**Searching crystals of space group P3m1 that contain nitrogen for a wanted band gap**

Here is the question. Which of these 12 crystals of space group P3m1 that contain nitrogen has a band gap of 4.8 eV, within 0.1 eV? We calculate the band gap one candidate at a time, with r2SCAN in GPAW 26.7.0. One point on the geometry. The structures come from an earlier relaxation with PBEsol.

The mean atomic mass is available for all candidates. Here are the values:

```
candidate  mean atomic mass (u)
ScAl2GaN4                    28
In3P2N                       70
B2SbN                        39
ScIn3N4                      56
ScB3N4                       17
Ga3AlN4                      37
YAl5N6                       26
ScGaN2                       36
ScAl3N4                      23
InAlN2                       42
TaW3CN3                      98
AlBN2                        16
```

Here is a rule of thumb for crystals of space group P3m1 that contain nitrogen. When the mean atomic mass is higher, the band gap is mostly smaller. Earlier results support this, and we use it to choose. Take ScB3N4 first. It gives 1.8 eV. Too low. We move to AlBN2, whose mean atomic mass is lower at 16 u. That gives 4.8 eV. This meets 4.8 eV within the tolerance. So the search has found its crystal.